## A search over biaxial strain in the (0001) plane for a target volume per atom of Si2GeSn (P31m)

We determine the biaxial strain in the (0001) plane for which the volume per atom of Si2GeSn (P31m) equals 23.7 Å³ within 0.1 Å³, and we do so by running r2SCAN calculations in the unnamed code. We can only run the calculations at -3, -2, -1 and 0 %.

The first run, at 0 %, gives 24.1 Å³. The current value is too high, and stretching a crystal usually gives it more volume. The next setting is therefore -1 %. It returns 23.7 Å³. With 23.7 Å³ at -1 %, the search reaches its target. It needs two runs.